This section searches 11 crystals of space group I-4m2 that contain sulfur for one with a maximum zone-centre phonon frequency without LO shift of 579 cm⁻¹, within 10 cm⁻¹, calculating one candidate at a time with SevenNet-0 in SevenNet. Known values of volume per atom, from earlier calculations, are collected in the table below for all candidates.

\begin{tabular}{lr}
\hline
candidate & volume per atom (Å³) \\
\hline
Cd3Se2S & 28.7 \\
Sc2GeTe2S2 & 24.9 \\
Hg3Se2S & 29.6 \\
Zn3TeS2 & 23.1 \\
Zn3Se2S & 22.5 \\
Zn4CdS5 & 21.3 \\
Cd5S4O & 24.2 \\
LiCuAgS2 & 16.5 \\
YAgSO & 18.2 \\
Be4CdS5 & 16.4 \\
Cd5TeSe2S2 & 29.6 \\
\hline
\end{tabular}

Earlier results for crystals of space group I-4m2 that contain sulfur show that those with a larger volume per atom mostly have a lower maximum zone-centre phonon frequency without LO shift. This guides the choice of candidates.

Starting with Sc2GeTe2S2, the calculation gives 239 cm⁻¹. For Be4CdS5, chosen for its smaller volume per atom of 16.4 Å³ after a result that was too low, the calculation gives 597 cm⁻¹. A straight line through the last two results puts the target at a volume per atom of about 16.8 Å³. Of the candidates left, LiCuAgS2 comes nearest (16.5 Å³), and it gives 463 cm⁻¹. Search outcome: the results so far and the rule guiding the search indicate that the wanted crystal should have a volume per atom between 16.4 Å³ and 16.5 Å³. None of the untried candidates falls in that range. The closest value found was that of Be4CdS5, at 597 cm⁻¹, after three runs.